We screened 8 crystals of space group I-4m2 for an effective hole mass of 0.131 mₑ, within 0.004 mₑ, by calculating one candidate at a time with rSCAN in GPAW.

Earlier calculations had provided the band gap for every candidate, as summarised in the following table.

```
candidate   band gap (eV)
Al2InSbAs2           1.10
AlIn2As3             0.76
AlGa2SbAs2           0.72
Al2GaP3              1.92
AlGa2As3             1.35
AlGa2As2P            1.78
AlB2As3              0.89
Al2InSbP2            1.31
```

Previous results on crystals of space group I-4m2 showed the band gap and the effective hole mass mostly rising together, those with a larger band gap having a larger effective hole mass. This guided the search. First, 0.240 mₑ was obtained for Al2InSbP2. This result was too high, so a crystal with a smaller band gap was taken next: AlGa2SbAs2, with 0.72 eV, gave 0.132 mₑ. The result met the target of 0.131 mₑ within the tolerance, and this crystal was taken as the one sought.